Using GPAW 26.7.0 with PBEsol, we calculate the density of states near the Fermi level of one candidate at a time until one of the 10 films that contain iridium comes within 0.03 states/eV per atom of 0.43 states/eV per atom.

From earlier calculations we already know the mean nearest-neighbour distance of every candidate. These values are collected in the following table.

```json
[
  {"candidate": "NiIrSi4(11-20)", "crystal structure": "R-3m", "film": "3.9 Å", "mean nearest-neighbour distance (Å)": 2.296},
  {"candidate": "Ta2NbIr(110)", "crystal structure": "Heusler", "film": "4.5 Å", "mean nearest-neighbour distance (Å)": 2.631},
  {"candidate": "ZrHfIr6(111)", "crystal structure": "–", "film": "9 Å, Zr at the surface", "mean nearest-neighbour distance (Å)": 2.717},
  {"candidate": "IrO2(110)", "crystal structure": "Pa-3", "film": "3.4 Å", "mean nearest-neighbour distance (Å)": 1.882},
  {"candidate": "Mn3Al3Ir2(0001)", "crystal structure": "–", "film": "8 Å, Al at the surface", "mean nearest-neighbour distance (Å)": 2.462},
  {"candidate": "Al2CoIr(110)", "crystal structure": "–", "film": "8 Å, Al at the surface", "mean nearest-neighbour distance (Å)": 2.485},
  {"candidate": "LiScIr6(111)", "crystal structure": "–", "film": "9 Å, Li at the surface", "mean nearest-neighbour distance (Å)": 2.656},
  {"candidate": "Mn2AuIr(110)", "crystal structure": "P4/mmm", "film": "7.9 Å", "mean nearest-neighbour distance (Å)": 2.616},
  {"candidate": "Ir2SnO6(001)", "crystal structure": "–", "film": "10 Å, Sn at the surface", "mean nearest-neighbour distance (Å)": 1.959},
  {"candidate": "PtIr(010)", "crystal structure": "Pmmn", "film": "5.8 Å", "mean nearest-neighbour distance (Å)": 2.660}
]
```

Earlier results for films that contain iridium suggest a trend: a larger mean nearest-neighbour distance usually comes with a higher density of states near the Fermi level. The choice of candidates follows this trend.

We begin with LiScIr6(111), which gives 1.00 states/eV per atom. Too high. We therefore choose NiIrSi4(11-20), with a smaller mean nearest-neighbour distance of 2.296 Å, and obtain 0.44 states/eV per atom. This crystal is the one we were looking for, since its result lies within the tolerance of the target.